## A target mean nearest-neighbour distance among crystals with the rock-salt structure

Among 13 crystals with the rock-salt structure, I looked for one with a mean nearest-neighbour distance of 3.05 Å, within 0.05 Å. I calculated the mean nearest-neighbour distance with MS2 in VASP, one candidate at a time. I already had the mean atomic mass of each candidate. The list follows.

```
candidate  mean atomic mass (u)
SnTe                        123
BaTe                        132
HfC                          95
TaC                          96
LaSe                        109
CaSe                         60
InAs                         95
VC                           31
SrSe                         83
GeTe                        100
PbTe                        167
YS                           60
SrTe                        108
```

The choice of candidates follows earlier results for crystals with the rock-salt structure: there, those whose mean atomic mass is higher mostly have a mean nearest-neighbour distance that is larger as well.

For the first candidate, HfC, I obtained 2.31 Å. The value lies below the target, so I went on to PbTe, whose mean atomic mass is higher (167 u). It gave 3.23 Å. To bring the value down, I turned to a crystal with a lower mean atomic mass. That was SnTe, at 123 u, which gave 3.14 Å. The value lies above the target, so I went on to LaSe, whose mean atomic mass is lower (109 u). It gave 3.03 Å. This crystal is the one I was looking for, so the search ends here.